Our aim is a crystal with a minimum direct gap of 1.6 eV, within 0.2 eV, among 10 crystals of space group R-3c that contain oxygen. We calculate candidates one after the other with PW91 in GPAW. The crystal structures come from an earlier relaxation with PBE. The following table gives the known mean atomic mass for each candidate.

| candidate | mean atomic mass (u) |
|---|---|
| CdCO3 | 34.5 |
| In2O3 | 55.5 |
| Y2O3 | 45.2 |
| Al2O3 | 20.4 |
| GaBO3 | 25.7 |
| Ga2O3 | 37.5 |
| LaFeO3 | 48.6 |
| LiBiO3 | 52.8 |
| LaCrO3 | 47.8 |
| CaCO3 | 20.0 |

Earlier results for crystals of space group R-3c that contain oxygen show that those with a higher mean atomic mass mostly have a smaller minimum direct gap, and this guides the choice.

1. First we calculate CaCO3 and obtain 5.1 eV.
2. To bring the value down, we take Y2O3, a crystal with a higher mean atomic mass of 45.2 u. The result is 4.6 eV.
3. The result is too high, so we move to a crystal with a higher mean atomic mass: In2O3, with 55.5 u. It gives 1.0 eV.
4. By linear estimate from the last two results, the target lies near a mean atomic mass of 53.8 u. The closest remaining candidate, LiBiO3 at 52.8 u, gives 0.5 eV.
5. The result for LiBiO3 moves away from the target, against the rule of thumb, so mean atomic mass does not decide everything. We continue the search. We are below the target and move to a lower mean atomic mass: LaCrO3, at 47.8 u, yields 1.5 eV.

This crystal is the one the search looks for, so it ends here.